### A search for a wanted effective electron mass among crystals of space group Pm

We search 12 crystals of space group Pm for one with an effective electron mass of 0.319 mₑ. A deviation of up to 0.010 mₑ is accepted. Each candidate is calculated in turn with r2SCAN in VASP.

The minimum direct gap of every candidate is known from earlier calculations. It is shown below.

| candidate | minimum direct gap (eV) |
|---|---|
| Y3GaN4 | 1.5 |
| Ga8Sb2As3P3 | 0.5 |
| Si2Ge3SnN8 | 2.8 |
| Hg2Pb6Se5S3 | 1.2 |
| Zn5HgSe6 | 1.1 |
| AlIn3Sb4 | 0.4 |
| Al3Ga2InP6 | 1.9 |
| Mg3Zn5Te8 | 2.1 |
| Na2AsPH8O10 | 5.1 |
| YScIn2N4 | 1.6 |
| ZnCd2HgTe4 | 0.8 |
| MgZn3Se3S | 2.2 |

For crystals of space group Pm, earlier results link minimum direct gap and effective electron mass. When the minimum direct gap is larger, the effective electron mass is mostly larger as well. This guides the search.

1. The first crystal tried is Ga8Sb2As3P3. The result is 0.070 mₑ.
2. This is below the target. A larger minimum direct gap should help. MgZn3Se3S has a minimum direct gap of 2.2 eV, and its result is 0.160 mₑ.
3. The value is too low. We therefore choose a crystal with a larger minimum direct gap. That crystal is Si2Ge3SnN8, with 2.8 eV. It gives 0.314 mₑ.

The result lies within the tolerance. So this is the crystal sought.